This record follows a search through 15 crystals that contain silicon for a Fermi velocity of 11.2 ×10⁵ m/s, within 0.3 ×10⁵ m/s. Each candidate is calculated in turn with PBE, using ABINIT. The structures used here are not relaxed with the same method. They were relaxed earlier with PBEsol. The following table lists the known mean atomic mass of each candidate.

```
candidate             mean atomic mass (u)
Ti2SiGe (P2/m)                        49.1
CoSi (rock salt)                      43.5
TiTaSi2 (Pmm2)                        71.2
Si2Sn (I4/mmm)                        58.3
SiGe (NiAs type)                      50.4
TiVSi2 (P4/mmm)                       38.7
Pt2Si (I4/mmm)                       139.4
ZrTaSi2 (Immm)                        82.1
CoSi (zinc blende)                    43.5
WSi2 (P6/mmm)                         80.0
TiTaSi2 (Immm)                        71.2
FeSi (rock salt)                      42.0
PtSi (rock salt)                     111.6
VNiSi (half-Heusler)                  45.9
CoSi2 (fluorite)                      38.4
```

In earlier results for crystals that contain silicon, the Fermi velocity was mostly higher when the mean atomic mass was higher. The next candidate is chosen with this in mind.

For the first candidate, Si2Sn, the Fermi velocity comes out as 12.5 ×10⁵ m/s. The result lies above the target, so the search moves to a lower mean atomic mass. VNiSi, at 45.9 u, gives 1.4 ×10⁵ m/s. Drawing a straight line through the last two results, we expect the target near a mean atomic mass of 56.8 u. SiGe, with 50.4 u, is the nearest remaining candidate and gives 11.3 ×10⁵ m/s. The target of 11.2 ×10⁵ m/s is met by SiGe, at 11.3 ×10⁵ m/s, after three runs.